I wanted to find which of 13 crystals that contain germanium has a minimum optical phonon frequency of 74.5 cm⁻¹, within 4.0 cm⁻¹, calculating the minimum optical phonon frequency for one candidate at a time with PBEsol in the unnamed plane-wave code.

The table below gives the volume per atom of each candidate, taken from earlier calculations.

\begin{tabular}{lrr}
\hline
candidate & structure & volume per atom (Å³) \\
\hline
SrAgGe3 & I4mm & 21.41 \\
WMoGeC & P3m1 & 12.75 \\
TlIr2Ge2 & P-3m1 & 17.98 \\
ZnCu2GeS4 & I-4 & 18.18 \\
Ge2As2O & Cmc2\_1 & 20.97 \\
TaNiGe & P6\_3mc & 14.11 \\
Ni2Pt2SiGe & P4mm & 12.97 \\
MgGeAs2 & I-42d & 24.60 \\
ZrSi2GeO8 & Pm & 9.42 \\
Si3Ge4Sn & I-42m & 22.83 \\
Si2GeC & P-4m2 & 14.88 \\
Mn3CdGe2 & P6/mmm & 15.74 \\
BaAl2AuGe & I4mm & 21.80 \\
\hline
\end{tabular}

For crystals that contain germanium, earlier results show that a larger volume per atom mostly goes with a lower minimum optical phonon frequency, and I choose the next candidate on that basis.

Starting candidate: Si2GeC, result 137.7 cm⁻¹. Since the value exceeds the target, I took BaAl2AuGe, whose volume per atom is larger at 21.80 Å³. The result was 83.2 cm⁻¹. By a linear estimate from the last two results, the target corresponds to a volume per atom near 22.90 Å³. The closest candidate left is Si3Ge4Sn, at 22.83 Å³. It gave 75.4 cm⁻¹. With this result inside the tolerance, I have found the crystal, after three runs.